### Screening films with (010) faces for a given ionisation energy

Using VASP 6.6.1 with PBE, we calculate the ionisation energy of 12 films with (010) faces one at a time until one comes within 0.08 eV of 4.96 eV. The table below summarizes what earlier calculations give for the band gap of each candidate.

\begin{tabular}{lrrr}
\hline
candidate & crystal structure & film & band gap (eV) \\
\hline
AlGa2SbAs2(010) & Cm & 6.3 Å & 0.2 \\
AlGaSe3(010) & Cc & 6.8 Å & 1.5 \\
MgWO4(010) & P2/c & 11.5 Å & 3.5 \\
SiCO4(010) & Cc & 3.9 Å & 6.0 \\
Ge2TeS(010) & Cm & 6.0 Å & 0.8 \\
ZnCdO2(010) & Pmc2\_1 & 12.1 Å & 0.5 \\
HfTiS4(010) & Pc & 6.2 Å & 1.3 \\
Sc2TiSiO7(010) & Cm & 4.4 Å & 3.1 \\
AlGa2As3(010) & Imm2 & 18.3 Å & 0.9 \\
Ga3In2P5(010) & Cm & 8.0 Å & 1.3 \\
YSc2AlN4(010) & C2/m & 4.8 Å & 0.5 \\
ZrHfO4(010) & – & 10 Å, O at the surface & 3.4 \\
\hline
\end{tabular}

The choice is guided by earlier results for films with (010) faces: those whose band gap is larger mostly have an ionisation energy that is higher.

1. The first candidate is SiCO4(010), with an ionisation energy of 8.16 eV.
2. The last result is too high, which points to a crystal with a smaller band gap. For AlGaSe3(010), with 1.5 eV, we get 5.68 eV.
3. A linear estimate through the two most recent results gives a band gap of about 0.2 eV. Of the candidates still available, AlGa2SbAs2(010) lies nearest at 0.2 eV, and its result is 4.96 eV.

So this crystal is the one sought, found in three runs.